**On the strain along [0001] under uniaxial stress required for a given volume per atom of GaB3Sb2As2 (P3m1)**

At what strain along [0001] under uniaxial stress does the volume per atom of GaB3Sb2As2 (P3m1) reach 17.860 Å³, to within 0.020 Å³? This question is addressed here by calculations with SevenNet-l3i5 in SevenNet. The set of settings at which calculations were possible is limited to -1.6, -0.8, 0, +0.8 and +1.6 %.

A first run is made at 0 %, giving 17.935 Å³. Given that the present result is too high, and given that stretching a crystal usually gives it more volume, the appropriate next setting is -0.8 %. It gives 17.850 Å³. With this result inside the tolerance, the search is complete after two runs. The runs, when interpolated, suggest that the value would equal 17.860 Å³ exactly at about -0.706 %.